# Selecting one of the crystals that contain strontium by formation energy

Among 8 crystals that contain strontium, I searched for one with a formation energy within 0.100 eV/atom of -0.588 eV/atom, calculating the candidates one at a time with r2SCAN in VASP. Earlier calculations give the mean nearest-neighbour distance of all candidates, as listed below.

| candidate | structure | mean nearest-neighbour distance (Å) |
|---|---|---|
| Sr2ZrNbO6 | P4/mmm | 2.20 |
| SrHf2PbO6 | P4/mmm | 2.22 |
| SrAuO2 | P4/mmm | 2.26 |
| SrMnO3 | P6_3/mmc | 2.06 |
| Sr2ZrHfO6 | I4/m | 2.18 |
| SrHfFe2O6 | R32 | 2.01 |
| BaSrSn6 | Fm-3m | 3.47 |
| Sr3HfNb2O9 | Cmmm | 2.19 |

Among crystals that contain strontium, earlier results show that those with a larger mean nearest-neighbour distance mostly have a higher formation energy. I used this to guide the choice.

A first run for SrHfFe2O6 gives -2.439 eV/atom. That is too low, so I turned next to a crystal with a larger mean nearest-neighbour distance: SrAuO2, whose mean nearest-neighbour distance is 2.26 Å. It gives -1.620 eV/atom. The result lies below the target, so the next candidate was BaSrSn6, with a larger mean nearest-neighbour distance of 3.47 Å. Its result is -0.356 eV/atom. Outcome of the search: no crystal found. Judging from the results and the rule I followed, the mean nearest-neighbour distance of the wanted crystal should lie between 2.26 Å and 3.47 Å, yet no remaining candidate has a value there. Closest result: BaSrSn6, -0.356 eV/atom.